## A target volume per atom among crystals of three elements

The search covers 10 crystals of three elements. The goal is a volume per atom within 0.60 Å³ of 13.06 Å³, computed with PET-OMAD-S in UPET for one candidate after another.

Known values of mean atomic mass for all candidates:

```
candidate           mean atomic mass (u)
V3Ga3N8 (P-6)                      33.86
La2ZnSi (Amm2)                     92.82
CdPb4Se5 (I-4m2)                  133.61
TaMoAs4 (Cm)                       96.10
WTeO6 (P4mm)                       50.93
MgSn2S3 (Immm)                     59.65
Na6CS (Pmmm)                       22.75
AlInSe3 (P6_3/mmc)                 75.74
BaCuO2 (Cmcm)                      58.22
AlGa3Sb4 (Cm)                      90.40
```

Among crystals of three elements, a higher mean atomic mass has mostly gone with a larger volume per atom in earlier results, and the search uses this.

The search starts with BaCuO2, which yields 16.22 Å³.

The last result is above the target, so WTeO6 follows, whose mean atomic mass of 50.93 u is lower. It yields 14.27 Å³.

Drawing a straight line through the last two points gives a mean atomic mass of about 46.41 u for the target. V3Ga3N8, with 33.86 u, is the nearest remaining candidate and gives 12.82 Å³.

With this result, the crystal fits the target of 13.06 Å³, and no further candidates are needed. The search took three runs.